Matching a target ionisation energy within films with (100) faces

Question: which of 13 films with (100) faces has an ionisation energy of 4.585 eV, within 0.200 eV? The ionisation energy is calculated with PBEsol in GPAW, one candidate at a time.

Each candidate's band gap, taken from earlier calculations:

| candidate | crystal structure | film | band gap (eV) |
|---|---|---|---|
| Ge5C(100) | I-4m2 | 3.7 Å, H-capped | 0.5 |
| Ca4SbAsO(100) | I4mm | 4.6 Å | 1.0 |
| AlB2N3(100) | I-4m2 | 8.1 Å | 1.5 |
| Zn2CdSeS2(100) | Imm2 | 7.9 Å | 1.8 |
| HfGeO4(100) | Cmmm | 13.1 Å | 1.2 |
| PbBr2(100) | rutile | 14.1 Å | 2.7 |
| KMnCuS2(100) | I-4m2 | 3.9 Å | 0.1 |
| SiGe5(100) | I-4m2 | 6.0 Å, H-capped | 1.3 |
| HgSO4(100) | Pmn2_1 | 13.1 Å | 1.6 |
| Cd5SeS4(100) | Imm2 | 4.2 Å | 2.0 |
| BaMgGe(100) | P4/nmm | 4.6 Å | 0.3 |
| YSc2InN4(100) | I-4m2 | 11.6 Å | 1.0 |
| TiO2(100) | rutile | 11.5 Å | 2.1 |

Among films with (100) faces, those whose band gap is larger have mostly shown a higher ionisation energy in earlier results. The search uses this as a guide.

First candidate: YSc2InN4(100), with an ionisation energy of 3.778 eV.

Since the result falls short of the target, the next candidate is chosen with a larger band gap. This is SiGe5(100), with a band gap of 1.3 eV, and its calculation yields 4.606 eV.

The result meets the target of 4.585 eV, which ends the search with this crystal.